We look for the pressure that gives Ru (hcp) a mean nearest-neighbour distance of 2.624 Å, to within 0.001 Å, using PBEsol in ABINIT. The setup allows runs at 0, 2, 4 and 8 GPa and at no other settings.

We start at 0 GPa and get 2.634 Å. The current value is too high. Because pressure usually brings the atoms closer together, the search continues with 4 GPa and gets 2.624 Å. The value is close enough to 2.624 Å, so the search closes after two runs.